Which strain along [0001] under uniaxial stress gives Ta2NbN3 (P-62m) a volume per atom of 11.373 Å³, within 0.010 Å³? Runs with PBEsol in VASP 6.6.1 are used to find it. Runs are available only at 0, +1, +2 and +3 %.

At +3 %, the first run gives 11.441 Å³. So far the result is too high. Because stretching a crystal usually gives it more volume, the search moved to +1 %. That run gave 11.313 Å³. A straight line through the last two runs reaches the target at about +1.9 %. The nearest available setting is +2 %. It gives 11.377 Å³. This is within the tolerance of the target, so the search stops.

The runs are summarized in the table below. They appear in the order in which they were carried out.

| strain (%) | volume per atom (Å³) |
|---|---|
| 3 | 11.441 |
| 1 | 11.313 |
| 2 | 11.377 |